The aim is to determine the thickness of a film with (110) faces at which the electron affinity of AlP (zinc blende) reaches 4.51 eV to within 0.01 eV. The question is addressed through calculations with PBE in PySCF. The crystal structures used in these calculations had previously been relaxed with PBEsol. Runs were possible at 3.9, 7.7, 11.6 and 15.5 Å only, and the discussion below is confined to these settings.

At 15.5 Å, the initial calculation yields a value of 4.53 eV. An extreme setting was chosen for the first run, and the result exceeds the target. Consequently the search is confined to one side of the range. The next run, at 7.7 Å, returns 4.39 eV. The results at 7.7 Å and 15.5 Å lie on either side of the target. Accordingly, 11.6 Å is calculated next, giving 4.51 eV. This is sufficiently close to the target value of 4.51 eV, and the search ends here.

For reference, the following table lists every run in the sequence in which it was performed.

| thickness (Å) | electron affinity (eV) |
|---|---|
| 15.5 | 4.53 |
| 7.7 | 4.39 |
| 11.6 | 4.51 |